The aim is to find the strain along [001] under uniaxial stress for which La2TaNbO8 (P2) has an effective hole mass of 1.83 mₑ, to within 0.01 mₑ. Calculations with PBEsol, carried out in VASP 6.6.1, serve this purpose. For this purpose, computations are limited to the values -1, -0.5, 0, +0.5 and +1 %.

The search begins at 0 %, where the result is 1.87 mₑ. The result lies above the target. Since one run alone does not show which way to go, a further calculation follows at +0.5 %. It yields 1.89 mₑ.

According to a linear estimate from the last two runs, the target lies at about −1.00 %. The calculation is carried out at −1 %, the nearest available setting, and produces 1.82 mₑ. The target is thereby reached within the tolerance, and the search closes after three runs.